Which of 13 films with (10-10) faces has a surface energy of 3.58 J/m², within 0.09 J/m²? To answer this, PET-MAD-S 1.6 calculations are run in UPET 0.3.1 on one candidate after another.

Earlier calculations give the mean nearest-neighbour distance for each candidate, as shown in the following table.

```json
[
  {"candidate": "ZrTi2N3(10-10)", "crystal structure": "P-3m1", "film": "5.3 Å", "mean nearest-neighbour distance (Å)": 1.960},
  {"candidate": "CuAuSn2(10-10)", "crystal structure": "P-3m1", "film": "14.9 Å", "mean nearest-neighbour distance (Å)": 2.657},
  {"candidate": "CuPtSn2(10-10)", "crystal structure": "P-3m1", "film": "3.5 Å", "mean nearest-neighbour distance (Å)": 2.615},
  {"candidate": "Ba3BiN(10-10)", "crystal structure": "P6_3/mmc", "film": "13.5 Å", "mean nearest-neighbour distance (Å)": 2.877},
  {"candidate": "LiCu2Sn(10-10)", "crystal structure": "P6_3/mmc", "film": "3.6 Å", "mean nearest-neighbour distance (Å)": 2.469},
  {"candidate": "Al6Cu2Ru(10-10)", "crystal structure": "P-3m1", "film": "14.1 Å", "mean nearest-neighbour distance (Å)": 2.460},
  {"candidate": "NbN(10-10)", "crystal structure": "NiAs type", "film": "7.7 Å", "mean nearest-neighbour distance (Å)": 2.157},
  {"candidate": "Al3Pt2(10-10)", "crystal structure": "P-3m1", "film": "7.3 Å", "mean nearest-neighbour distance (Å)": 2.467},
  {"candidate": "TaVC2(10-10)", "crystal structure": "R-3m", "film": "5.2 Å", "mean nearest-neighbour distance (Å)": 1.958},
  {"candidate": "ScAgGe(10-10)", "crystal structure": "P-62m", "film": "3.9 Å", "mean nearest-neighbour distance (Å)": 2.660},
  {"candidate": "HfTi2N3(10-10)", "crystal structure": "P-3m1", "film": "5.3 Å", "mean nearest-neighbour distance (Å)": 1.964},
  {"candidate": "BaCu(10-10)", "crystal structure": "P6_3/mmc", "film": "7.8 Å", "mean nearest-neighbour distance (Å)": 2.782},
  {"candidate": "SrCaMg4(10-10)", "crystal structure": "P6_3mc", "film": "11.0 Å", "mean nearest-neighbour distance (Å)": 3.283}
]
```

Among films with (10-10) faces, earlier results show that those with a larger mean nearest-neighbour distance mostly have a lower surface energy. This trend guided the choice of candidates.

The first calculation is made for Al3Pt2(10-10) and gives 2.04 J/m².

With the result too low, ZrTi2N3(10-10) is chosen next for its smaller mean nearest-neighbour distance of 1.960 Å. It gives 2.90 J/m².

This is too low, so a crystal with a smaller mean nearest-neighbour distance is tried next: TaVC2(10-10), whose mean nearest-neighbour distance is 1.958 Å. It gives 3.61 J/m².

This crystal therefore meets the target of 3.58 J/m², and no further candidates need to be examined.